# Finding a crystal with a chosen effective electron mass among crystals of space group P4/mmm

I searched 8 crystals of space group P4/mmm for an effective electron mass of 0.51 mₑ, allowing 0.02 mₑ either way, calculating one candidate at a time with PBE+U in VASP 6.6.1.

From earlier calculations I already have the minimum direct gap of every candidate. They are listed here:

```
candidate	minimum direct gap (eV)
Ba3Ti2SnO9	2.27
Ce3ZrO8	2.23
YBi2ClO4	1.66
BaTiSO2	1.18
LaBi2ClO4	1.62
Sr3Ti2SnO9	2.77
LuBi2ClO4	1.60
Ti2Ge3SnO9	2.03
```

Earlier results show that, among crystals of space group P4/mmm, a larger minimum direct gap mostly goes with a larger effective electron mass. This guided which candidate I tried next.

I started with LuBi2ClO4, whose effective electron mass came out as 0.27 mₑ.

That is too low, so I moved to a crystal with a larger minimum direct gap: YBi2ClO4, at 1.66 eV. It gave 0.27 mₑ.

The value lies below the target, so I went on to Ti2Ge3SnO9, whose minimum direct gap is larger (2.03 eV). It gave 0.30 mₑ.

The result was below the target, so the next run was Ce3ZrO8, with its larger minimum direct gap of 2.23 eV. It gave 3.20 mₑ.

The search ended with no crystal found. From the rule I followed and the values collected so far, I expected the minimum direct gap of the wanted crystal to fall between 2.03 eV and 2.23 eV. No candidate left untried has a minimum direct gap in that interval. Of the crystals I did compute, Ti2Ge3SnO9 came closest, with 0.30 mₑ.